# Co3PtSi4 (R3): finding the share of Si replaced by Ni that gives a chosen lattice parameter a

The target is a lattice parameter a of 6.3776 Å for Co3PtSi4 (R3), to within 0.0060 Å. Runs with PET-OMat-S in UPET at different values of the share of Si replaced by Ni are used to locate it. The calculations are restricted to the following settings: 0, 6.25, 12.5 and 25 %.

The initial setting is 0 %, and it gives 6.4105 Å. The starting setting was at one end of the range, and the value it produced is too high. This leaves only settings on one side to try. We therefore continue with 12.5 %, which yields 6.3461 Å. A straight line through the last two runs reaches the target at about 6.4 %. The nearest available setting is 6.25 %, which gives 6.3743 Å. This is within the tolerance, and the search ends with three runs in total.